Task: tune the pressure until Ti2Fe4SnC (P4/mmm) has a density of 8.296 g/cm³, within 0.020 g/cm³. All runs are PET-OMat-S in UPET. The available settings are limited to 0, 4, 8 and 12 GPa, and the answer must be sought among these.

At 0 GPa the first run comes out at 7.853 g/cm³.

With the value too low and knowing that pressure raises the density, we step over to 8 GPa. That run gives 8.152 g/cm³.

Going by a linear estimate, about 11.9 GPa. The nearest setting is 12 GPa, giving 8.289 g/cm³.

That is within the tolerance, so the search stops here after three runs.

Below is the full list of runs described above, kept in run order.

```
pressure (GPa)  density (g/cm³)
0                         7.853
8                         8.152
12                        8.289
```